Goal: a formation energy of -0.73 eV/atom, to within 0.10 eV/atom. The candidates are 11 crystals that contain lanthanum. r2SCAN+rVV10 calculations in the unnamed plane-wave code are run for one at a time. We start from earlier calculations. They give the following volume per atom for the candidates.

| candidate | structure | volume per atom (Å³) |
|---|---|---|
| LaY3O6 | P3m1 | 14.121 |
| LaGaBi2O6 | R3 | 14.578 |
| LaIr3Ge2 | P6/mmm | 17.529 |
| La2MgMnO6 | R-3 | 11.525 |
| LaZn3C2 | P6/mmm | 13.565 |
| La2MnCdO6 | R-3 | 12.759 |
| LaLuGa2O6 | I-42m | 11.106 |
| LaLuTa2S8 | Cm | 23.172 |
| La2AlFeO6 | Fm-3m | 11.347 |
| LaNbAlPbO6 | P4/nmm | 12.120 |
| LaYGa2O6 | I-42m | 11.229 |

The choice is guided by earlier results. In crystals that contain lanthanum, a larger volume per atom mostly comes with a higher formation energy. The search begins with LaNbAlPbO6. It gives -2.89 eV/atom. Below target, so the search turns to a larger volume per atom. LaIr3Ge2 has 17.529 Å³ and gives -0.72 eV/atom. That is close enough to -0.73 eV/atom. The search ends after two runs.